Calculations with PBE, performed with Quantum ESPRESSO 7.5, are used to establish at which share of O replaced by P the density of states near the Fermi level of SrFeO2 (P4/mmm) comes to 0.464 states/eV per atom within 0.004 states/eV per atom. The settings open to calculation are restricted to 0, 6.25, 12.5 and 25 %.

At 25 %, the first run yields 0.545 states/eV per atom.

The first run was made at the outermost setting available, and the value it gave lies above the target. Only settings on one side therefore remain, and the next run is made at 6.25 %, which gives 0.506 states/eV per atom.

The target has been approached but not reached, and the next run is accordingly made further on, at 0 %. The result is 0.465 states/eV per atom.

This value lies within the tolerance of the target, so the search is concluded after three runs.

A summary of every run described so far is provided below, with the runs listed in the order in which they were made.

\begin{tabular}{lr}
\hline
share replaced (\%) & DOS within 0.4 eV of the Fermi level (states/eV per atom) \\
\hline
25 & 0.545 \\
6.25 & 0.506 \\
0 & 0.465 \\
\hline
\end{tabular}